For HfTa2NbC4 (P2/m), the shear strain between [010] and [001] giving a mean nearest-neighbour distance of 2.214 Å, to within 0.001 Å, was sought through a series of calculations with PBEsol in VASP. Only the settings 0, +1.5, +3 and +4.5 % were open to calculation.

The first run, at 0 %, gave 2.227 Å.

At the outermost setting, the first run had returned a value above the target. The search continued on the one remaining side with +3 %, which gave 2.214 Å.

The target of 2.214 Å was thereby met within the tolerance, and the search ended after two runs.